This workflow looks for the biaxial strain in the (010) plane that brings the minimum optical phonon frequency of Si3GeO8 (Cmmm) to 202.7 cm⁻¹, allowing a deviation of 2.0 cm⁻¹, and answers the question with PET-MAD-S 1.6 calculations in UPET. No runs can be made between the listed settings, which are -3, -1.5, 0, +1.5 and +3 %.

At 0 %, the starting point, the result is 217.6 cm⁻¹. The value lies above the target. Since one run alone does not reveal the direction, a second run is made at +1.5 %, which gives 227.3 cm⁻¹. The linear estimate from the last two runs is about -2.3 %. Taking the nearest available setting, -3 %, the calculation gives 188.8 cm⁻¹. Following a straight line through the previous two runs, the target should lie near -1.4 %. The nearest setting that can be used is -1.5 %, and it yields 203.7 cm⁻¹. The value is close enough to the target, and the workflow ends the search at this point.